The search covers 10 crystals that contain yttrium, of which one with a Debye temperature of 280.70 K, to within 10.00 K, is required. Each candidate is calculated individually with PET-OMat-S in UPET 0.3.1.

Previous calculations supply the following values of the mean nearest-neighbour distance for the candidates.

```
candidate	structure	mean nearest-neighbour distance (Å)
Y2ScAl2N5	C2/m	2.10
YIn2Ru3	P6/mmm	2.80
Y3Sc4N7	C2/m	2.30
YNiIr	Pma2	2.71
LuYFe4	F-43m	2.68
Y3HfN4	Cmmm	2.35
YAl2GaN4	Cm	1.95
YPd3	Cu3Au type	2.92
YMnGa	P4/nmm	2.71
Y4AlGa3N8	P3m1	2.06
```

In earlier results for crystals that contain yttrium, the mean nearest-neighbour distance and the Debye temperature mostly move in opposite directions, those with a larger mean nearest-neighbour distance having a lower Debye temperature. This serves as a guide to the choice. The first candidate is Y3Sc4N7, for which the Debye temperature comes out as 712.69 K. Being too high, this value points to a crystal with a larger mean nearest-neighbour distance. YPd3, with 2.92 Å, is calculated next and gives 286.25 K. Accordingly, this is the crystal that was looked for, and no further candidates need be examined.